Among 8 crystals of space group P-6m2, we look for a minimum direct gap of 0.49 eV within 0.06 eV, calculating one candidate after another with LDA (VWN) in FLEUR. Before these calculations, all structures were relaxed with a different method, PBEsol.

The mean atomic masses of the candidates, known in advance, are:

```
candidate   mean atomic mass (u)
SrCaO2                     39.92
Sc5AlN6                    27.98
Li6AsN                     16.32
Na2Be2SbAs                 43.45
AlGaIn2O6                  42.23
AlGaIn2S6                  51.87
BaLiAs                     73.06
K2Be2SbAs                  48.82
```

In earlier results for crystals of space group P-6m2, the mean atomic mass and the minimum direct gap mostly moved in opposite directions, with a higher mean atomic mass matching a smaller minimum direct gap. This informs which candidate comes next. The calculation for AlGaIn2O6, the first candidate, yields a minimum direct gap of 2.10 eV. This is too high, so the next candidate has a higher mean atomic mass: BaLiAs, with 73.06 u. It gives 0.49 eV. This crystal falls within the tolerance and is therefore the match. The search took two runs.